Runs with SevenNet-0 in SevenNet determine at which pressure the density of NiPt (P4/mmm) equals 16.23 g/cm³, within 0.05 g/cm³. For this question, the workflow performs runs at 0, 4, 8 and 16 GPa and at no intermediate setting.

The first run, at 0 GPa, gives 15.74 g/cm³. Because pressure raises the density, a result that is too low points to 4 GPa as the next setting. That run gives 16.00 g/cm³. A straight line through the two latest results meets the target near 7.5 GPa, so the next run uses 8 GPa and returns 16.23 g/cm³. This value falls within the tolerance, and the search concludes.